Finding the strain along [110] under uniaxial stress that gives InAs (zinc blende) a chosen mean nearest-neighbour distance

For InAs (zinc blende), I searched for the strain along [110] under uniaxial stress that gives a mean nearest-neighbour distance of 2.6228 Å within 0.0008 Å, using calculations with N12 in VASP. The settings available to me were -2.25, -1.5, -0.75 and 0 %, and no others.

I started at 0 % and got 2.6333 Å. Because stretching a crystal usually moves its atoms apart, and my value was too high, I tried -0.75 % next and obtained 2.6285 Å. I drew a straight line through my last two results, which crosses the target near -1.64 %. The nearest setting available was -1.5 %, giving 2.6233 Å. Because this result is within the tolerance of the target, I did not need any further runs.